Search for a target band gap among crystals of four elements

Among 11 crystals of four elements, the one with a band gap of 2.58 eV, within 0.08 eV, is sought. Candidates are calculated one after another with LDA, using VASP. The structures used here had been relaxed previously with a separate method, PBE. For each candidate, the mean atomic mass is known in advance. The values are:

| candidate | structure | mean atomic mass (u) |
|---|---|---|
| Ni4Pt2Si5Ge | Pm | 70 |
| Co2NiSn2S2 | C2/m | 68 |
| NbAlPb2O6 | Pmm2 | 63 |
| Al3GaB2As6 | Cm | 52 |
| KNaH2S2 | Pm | 21 |
| TiMoPb2O6 | Fm-3m | 65 |
| Lu2GaInO6 | P-6m2 | 63 |
| Y4MgScIr2 | R-3m | 101 |
| LaCeTa2S2 | P4mm | 118 |
| Sc2AlInN4 | I-4m2 | 36 |
| MgZn3CdS5 | R3m | 49 |

The choice was guided by a trend found in earlier results for crystals of four elements: where the mean atomic mass is higher, the band gap is mostly smaller. Sc2AlInN4 is calculated first and gives 1.35 eV. To raise the result, a candidate with a lower mean atomic mass is selected: KNaH2S2 (21 u), giving 2.56 eV. This crystal is therefore the one sought.